## Searching films that contain strontium for a target surface energy

The goal is a surface energy of 0.602 J/m², within 0.020 J/m², among 10 films that contain strontium. We calculate candidates one by one with PBE in SIESTA 5.4.2.

The following table gives the mean nearest-neighbour distance of the candidates, taken from earlier calculations.

```
candidate       crystal structure    film  mean nearest-neighbour distance (Å)
SrCl2(110)               fluorite  17.1 Å                                3.000
Sr2AuC(001)                  Cmcm  12.5 Å                                2.745
BaSrCuO3(010)                Imm2   4.0 Å                                2.122
SrPd2As2(100)              I4/mmm   8.9 Å                                2.657
SrLa(11-20)               WC type   3.9 Å                                3.774
Sr2ZrHfO6(001)             P2_1/c  11.7 Å                                2.124
SrCaPBr(110)               P4/mmm   6.1 Å                                2.973
SrNi2As2(101)              I4/mmm   7.7 Å                                2.490
SrCu2O3(100)                 Cmmm   4.0 Å                                1.975
Sr2N(11-20)                  R-3m   7.7 Å                                2.392
```

The choice of candidates follows earlier results for films that contain strontium, in which those with a larger mean nearest-neighbour distance mostly show a lower surface energy.

Our first calculation, for SrPd2As2(100), yields 0.815 J/m². We need a lower result, so we take SrCl2(110), with a larger mean nearest-neighbour distance of 3.000 Å. The calculation gives 0.311 J/m². From the last two points, a straight line gave about 2.802 Å for the mean nearest-neighbour distance at the target. Sr2AuC(001), with 2.745 Å, was nearest among those left and gave 0.631 J/m². Fitting a straight line to the last two results gives about 2.768 Å for the mean nearest-neighbour distance. The closest candidate left is SrCaPBr(110) (2.973 Å), which yields 0.340 J/m². The search ends here without a match. The results so far and the search rule place the wanted crystal at a mean nearest-neighbour distance between 2.745 Å and 2.973 Å, but none of the untried candidates falls in that range. The closest result is that of Sr2AuC(001), at 0.631 J/m².